**Searching crystals that contain tellurium for a wanted effective hole mass**

Our task is to find, among 9 crystals that contain tellurium, a crystal whose effective hole mass is 0.21 mₑ, within 0.02 mₑ. We use PBEsol in GPAW and calculate one candidate after another. Before these calculations, the crystal structures had been relaxed with a different method, rev-vdW-DF2.

Each candidate's minimum direct gap is known from earlier calculations, as shown in this table:

| candidate | structure | minimum direct gap (eV) |
|---|---|---|
| Ga4TeSe2S | Cm | 0.801 |
| GeBi3SbTe7 | P3m1 | 0.341 |
| Sn2Pb2Te3Se | Pm | 0.504 |
| Pb4TeSe2S | Pm | 0.368 |
| Ge4TeSe2S | Pm | 0.623 |
| W4Te7Se | P3m1 | 0.674 |
| ScGeSb3Te7 | P3m1 | 0.431 |
| Ge2BiSbTe5 | P3m1 | 0.431 |
| GeBiSbTe4 | R3m | 0.329 |

For crystals that contain tellurium, a larger minimum direct gap mostly goes with a larger effective hole mass, as earlier results show. That helps us decide which candidate to try.

Our first candidate, Ge2BiSbTe5, gives 0.06 mₑ. Since the result is too low, the next candidate should have a larger minimum direct gap. We take Sn2Pb2Te3Se (0.504 eV) and get 0.20 mₑ. We have found our crystal, so the search is finished.